**The biaxial strain in the (110) plane at which Mg3CdO4 (Pm-3m) reaches a target band gap**

Runs with rev-vdW-DF2 in Quantum ESPRESSO are used to find the biaxial strain in the (110) plane at which Mg3CdO4 (Pm-3m) has a band gap of 1.028 eV, to within 0.008 eV. Calculations are available only at the following settings: -1, 0, +1 and +2 %.

Starting at 0 %, the result is 1.196 eV. That exceeds the target, but one point alone does not indicate which way to go. A second run at +1 % gives 1.114 eV. On a straight line through the two latest runs, the target falls at about +2.0 %. At +2 %, the nearest setting, the value is 1.032 eV. As this falls within the tolerance, the search is complete.